Picking a crystal by ionisation energy from films with (100) faces

Target: an ionisation energy of 5.83 eV (tolerance 0.20 eV) among 12 films with (100) faces. I run HSE06@PBE in GPAW 26.7.0 on one candidate after another. The geometries come from an earlier relaxation with PBEsol.

I collect the band gap of each candidate from earlier calculations in the table below.

| candidate | crystal structure | film | band gap (eV) |
|---|---|---|---|
| BaSrO4(100) | Pmn2_1 | 10.1 Å | 3.951 |
| NbNO(100) | I4_1md | 3.9 Å | 3.289 |
| AlGaO3(100) | – | 12 Å, Al at the surface | 4.985 |
| Al2GaAs3(100) | I-4m2 | 8.0 Å | 1.749 |
| SrZnNF(100) | P4/nmm | 5.5 Å | 1.736 |
| ZrHfO4(100) | P2_1 | 5.0 Å | 5.140 |
| PbBrF(100) | P4/nmm | 4.1 Å | 4.446 |
| HfO2(100) | P4_2/nmc | 5.4 Å | 4.203 |
| GaInS2(100) | Pmn2_1 | 7.5 Å | 2.141 |
| SnPb3Te2Se2(100) | C2/m | 21.6 Å | 0.493 |
| RbGeCl3(100) | P2_1/m | 21.9 Å | 4.631 |
| Ga2InN3(100) | Cmc2_1 | 9.9 Å | 2.324 |

In earlier results for films with (100) faces, band gaps and ionisation energies mostly rise together, a larger band gap with a higher ionisation energy. That guides which candidate I try. I start with NbNO(100): 7.52 eV. Since the value is too high, I pick SrZnNF(100), whose band gap is smaller at 1.736 eV. Result: 4.32 eV. A straight line through the last two results puts the target at a band gap of about 2.469 eV. Of the candidates left, Ga2InN3(100) is nearest (2.324 eV), and it gives 6.85 eV. Linear estimate: a band gap of about 2.087 eV. Among the remaining crystals GaInS2(100) comes closest at 2.141 eV. It gives 6.41 eV. That is above the target. I move to a smaller band gap and take Al2GaAs3(100) (1.749 eV), which gives 5.63 eV. That is the one. I stop here.